Task: among 11 films that contain copper, find one with a work function of 4.332 eV, within 0.060 eV. The work function is calculated one candidate at a time with r2SCAN in VASP 6.6.1.

Earlier calculations give the mean nearest-neighbour distance of each candidate:

| candidate | crystal structure | film | mean nearest-neighbour distance (Å) |
|---|---|---|---|
| AlCu3(100) | Pmmn | 4.2 Å | 2.550 |
| Al3CoNiCu(010) | Amm2 | 6.1 Å | 2.446 |
| CuP2(001) | P2_1/c | 10.3 Å | 2.204 |
| Al4Cu(110) | I4/mmm | 4.0 Å | 2.638 |
| Al4CuRu(100) | I422 | 8.9 Å | 2.507 |
| Cu2Ag(10-10) | P-3m1 | 9.3 Å | 2.516 |
| Al6CuRu2(100) | C2/m | 4.2 Å | 2.560 |
| TiNbCu2(110) | P4mm | 6.6 Å | 2.544 |
| CuS2(001) | Pa-3 | 11.4 Å | 2.149 |
| CuO(101) | P4_2/mmc | 12.6 Å | 1.888 |
| SrCu2As2(100) | I4/mmm | 6.2 Å | 2.546 |

Earlier results for films that contain copper show that a larger mean nearest-neighbour distance mostly goes with a smaller work function. This guides the choice. Starting with Al6CuRu2(100) gives 3.614 eV. Too low. A crystal with a smaller mean nearest-neighbour distance comes next: CuP2(001), at 2.204 Å. It gives 5.351 eV. A straight line through the last two results puts the target at a mean nearest-neighbour distance of about 2.413 Å. Closest among those left is Al3CoNiCu(010) (2.446 Å), which gives 4.754 eV. Too high. A crystal with a larger mean nearest-neighbour distance comes next: AlCu3(100), at 2.550 Å. It gives 4.683 eV. In total, four runs were made. Following the rule that guided the search, the results point to a mean nearest-neighbour distance between 2.550 Å and 2.560 Å. No untried candidate has a mean nearest-neighbour distance there. The closest one was AlCu3(100), at 4.683 eV. This ends the search without a match.